The aim is to find the share of F replaced by H that gives CaF2 (fluorite) a volume per atom of 12.88 Å³, to within 0.02 Å³. We run calculations with PBEsol in VASP to find it. The runs are limited to 0, 37.5, 50, 87.5 and 100 %.

We begin with a run at 50 %. It gives 13.11 Å³.

The value is too high. With only one run, we do not know which direction helps. We try 87.5 % next and get 12.95 Å³.

The last step went the right way, but not far enough. So we go further, to 100 %. This gives 12.87 Å³.

This is within the tolerance of the target, so the search ends.